Among 9 films with (010) faces, we search for an ionisation energy of 5.52 eV, with a tolerance of 0.10 eV. The ionisation energy is calculated for one candidate after another, with PBE in GPAW. The crystal structures were relaxed with LDA before these calculations.

For each candidate, the band gap is already known from earlier calculations. The table shows these values.

| candidate | crystal structure | film | band gap (eV) |
|---|---|---|---|
| HfSiO4(010) | Cmmm | 12.9 Å | 1.7 |
| Ta2O5(010) | Cmmm | 19.4 Å | 1.0 |
| Mg2CdHg2Te3S2(010) | Cm | 6.5 Å | 1.7 |
| Al2Ga3P5(010) | Cm | 3.8 Å | 2.0 |
| Ge2Sb2Se5(010) | Cm | 5.6 Å | 0.9 |
| Si2N2O(010) | Cmc2_1 | 11.0 Å | 3.3 |
| GaIn2AsP2(010) | Imm2 | 12.2 Å | 1.1 |
| ZrHfO4(010) | Pc | 15.0 Å | 3.5 |
| ZnCdSb3I(010) | Cc | 15.0 Å | 0.4 |

The choice was guided by earlier results for films with (010) faces. In that group, those with a larger band gap mostly have a higher ionisation energy.

First we calculate Ge2Sb2Se5(010). It gives 4.35 eV. Since the result is too low, we look for a larger band gap. Al2Ga3P5(010) has 2.0 eV. Its result is 5.76 eV. This is too high. So we pick a crystal with a smaller band gap: HfSiO4(010), with 1.7 eV. It gives 7.18 eV. For HfSiO4(010), the result went the wrong way. The rule of thumb does not hold here. The band gap alone does not decide the result. The search goes on. Since the result is too high, we look for a smaller band gap. Ta2O5(010) has 1.0 eV. Its result is 5.55 eV. This is within the tolerance. So this crystal is the one, found after four runs.